**Choice of the pressure for a prescribed density of TaGaNi3Cu3 (Pmmm)**

For TaGaNi3Cu3 (Pmmm), the pressure required for a density of 10.74 g/cm³ within 0.03 g/cm³ is located by successive MACE-MPA-0 runs in MACE. Calculations are available only at the following settings: 0, 4, 8 and 12 GPa.

The first run, at 0 GPa, gives 10.24 g/cm³. The result so far is too low. Given that pressure raises the density, 8 GPa is chosen next and yields 10.73 g/cm³. This meets the target of 10.74 g/cm³ within tolerance, and the search stops.